Biaxial strain in the (11-20) plane needed for a given maximum zone-centre phonon frequency without LO shift in K2PtC2 (P-3m1)

K2PtC2 (P-3m1): the biaxial strain in the (11-20) plane that gives a maximum zone-centre phonon frequency without LO shift of 1706.9 cm⁻¹ within 6.0 cm⁻¹ is sought. Each run uses PBEsol in SIESTA 5.4.2. Runs are possible only at 0, +1.5, +3 and +4.5 %.

First run at +1.5 % gives 1743.5 cm⁻¹. Too high, and the direction is not yet known. Second run at 0 %: 1791.8 cm⁻¹. The last two runs put the target at about +2.6 % on a straight line. The closest setting, +3 %, gives 1702.7 cm⁻¹. The target is met within tolerance after three runs. No further runs.